Finding the share of In replaced by Al that gives Ga2In3P5 (I-4m2) a chosen formation energy

The formation energy of Ga2In3P5 (I-4m2) is to be brought to −0.552 eV/atom, within 0.010 eV/atom, by a suitable choice of share of In replaced by Al. The calculations use PBE in the unnamed plane-wave code. Runs are possible at 0, 33.3, 66.7 and 100 %, and not at any setting in between.

A first run is made at 33.3 %. It gives −0.373 eV/atom. The value is above the target, and a single run does not show which way to go. A second run at 0 % gives −0.295 eV/atom. The change went the wrong way. A run at 66.7 %, on the other side, follows and gives −0.462 eV/atom. The value moved toward the target without reaching it. Going further, to 100 %, gives −0.553 eV/atom. This meets the target of −0.552 eV/atom within the tolerance, and no further runs are needed.